Which of these 8 crystals of space group P4/mmm has a transverse speed of sound of 3.3 km/s, within 0.1 km/s? To find out, we calculate the transverse speed of sound candidate by candidate, with PBEsol in VASP 6.6.1. Each candidate comes with a known mean atomic mass, listed here.

<table>
<tr><th>candidate</th><th>mean atomic mass (u)</th></tr>
<tr><td>YTiN2</td><td>41.20</td></tr>
<tr><td>ScAlIr2</td><td>114.09</td></tr>
<tr><td>SiGePb6O2</td><td>137.59</td></tr>
<tr><td>HfTaGe2</td><td>126.17</td></tr>
<tr><td>ScBN2</td><td>20.95</td></tr>
<tr><td>NiPt2Re</td><td>158.77</td></tr>
<tr><td>TiAlC2</td><td>24.72</td></tr>
<tr><td>ZrGeN2</td><td>47.97</td></tr>
</table>

To choose among the candidates, we use a trend seen in earlier results for crystals of space group P4/mmm: those with a higher mean atomic mass mostly show a lower transverse speed of sound.

The calculation for TiAlC2 comes first and gives 5.2 km/s. This is too high, so we turn to a crystal with a higher mean atomic mass: ScAlIr2, whose mean atomic mass is 114.09 u. It gives 2.8 km/s. Since the value is too low, the next candidate should have a lower mean atomic mass. We take ZrGeN2, with 47.97 u, which gives 3.5 km/s. At this point the search has found no crystal that fits. The wanted mean atomic mass should lie between 47.97 u and 114.09 u, as the results and the guiding rule indicate, and no candidate left to try lies in that range. Across three runs, the closest value was 3.5 km/s, for ZrGeN2.